For FeCoNi2B4 (Pm), the volume per atom is to be brought to 7.83 Å³, within 0.01 Å³, by choosing the strain along [100] under uniaxial stress. Calculations with PBE in VASP at different settings settle the question. Here the available settings are -3.6, -2.4, -1.2 and 0 %, and results exist for no others.

At 0 %, the first run gives a value of 7.92 Å³. We know that stretching a crystal usually gives it more volume. With the value so far too high, this tells us to continue with -2.4 %, and that run yields 7.86 Å³.

Drawing a straight line through the last two results, we expect the target near -3.6 %. We therefore run at -3.6 %, the closest available setting, and obtain 7.83 Å³. This is within the tolerance, so the search ends here after three runs.